## The pressure required for a prescribed lattice parameter a in MgHgS2 (P-4m2)

For MgHgS2 (P-4m2), I determine with LDA calculations in GPAW the pressure at which the lattice parameter a comes to 4.0575 Å within 0.0020 Å. The settings available to me were 0, 1, 2 and 4 GPa, and I have no results in between.

The initial run at 2 GPa gives a value of 4.0453 Å.

At this point my result was too low. It is known that pressure usually shortens the lattice parameters, so the next setting I chose was 0 GPa, and it yielded 4.0723 Å.

Following a straight line through the last two runs, the target should lie near 1.1 GPa. The nearest available setting, 1 GPa, gives 4.0576 Å.

This matches the target of 4.0575 Å within the tolerance, so I stopped the search after three runs.